# Screening crystals of three elements by band gap

The question is which of 11 crystals of three elements reaches a band gap of 3.31 eV, within 0.20 eV. I compute the candidates one by one with G0W0@PBE in VASP. Before these calculations, the structures were relaxed with PBEsol.

For all candidates, the mean atomic mass is known in advance:

| candidate | structure | mean atomic mass (u) |
|---|---|---|
| BC2N | P222_1 | 12.2 |
| Pb4SeS3 | Pm-3m | 125.5 |
| NaLi5Bi2 | P3m1 | 59.5 |
| TiCO4 | F-43m | 20.6 |
| AgNO3 | R-3c | 34.0 |
| Hf3SiO8 | P-4m2 | 57.6 |
| ScNbO4 | P-4m2 | 33.6 |
| MgSiO3 | R-3 | 20.1 |
| Si3SnO8 | C2/m | 27.6 |
| GaBN2 | R3m | 27.1 |
| In4AsP3 | Cm | 78.4 |

For crystals of three elements, a higher mean atomic mass has mostly gone with a smaller band gap in earlier results, and this guided my choice. The first candidate is Si3SnO8, with a band gap of 5.72 eV. That is too high, so I take a crystal with a higher mean atomic mass next: NaLi5Bi2, with 59.5 u. It gives 1.03 eV. A linear estimate gives a mean atomic mass of about 44.0 u. The nearest remaining candidate is AgNO3 with 34.0 u, and its result is 3.39 eV. This crystal meets the target of 3.31 eV, which ends the search.